## Search among crystals that contain chromium for a target elastic constant C11

We search 12 crystals that contain chromium for an elastic constant C11 of 426.54 GPa, within 20.00 GPa. Each candidate is calculated in turn with PET-OMat-S in UPET 0.3.1. Earlier calculations give the volume per atom for each candidate. These values are listed below.

| candidate | volume per atom (Å³) |
|---|---|
| VCr3Te6 (R-3) | 24.8 |
| Cs4CrPtF12 (R-3m) | 21.7 |
| Ta4Cr3WN8 (P-6m2) | 10.0 |
| ZrNb4CrN6 (P3m1) | 10.8 |
| Ta4CrC5 (R-3m) | 10.8 |
| TiCrN2 (P-3m1) | 9.2 |
| LaCrSO2 (P4/mmm) | 15.1 |
| TiNbCr2N2 (P4mm) | 10.9 |
| V3CrTe6 (R-3) | 24.9 |
| CrTe (rock salt) | 23.5 |
| CrPt4 (I4/m) | 15.0 |
| VMnCrAlO6 (R3) | 10.2 |

The choice is guided by earlier results for crystals that contain chromium. In these, the elastic constant C11 is mostly lower where the volume per atom is larger.

The first candidate is LaCrSO2. Its elastic constant C11 comes out at 265.73 GPa. To bring the value up, a crystal with a smaller volume per atom is chosen. This is TiCrN2 (9.2 Å³), which gives 425.28 GPa. That is within the tolerance, so this crystal is the one sought. The search took two runs.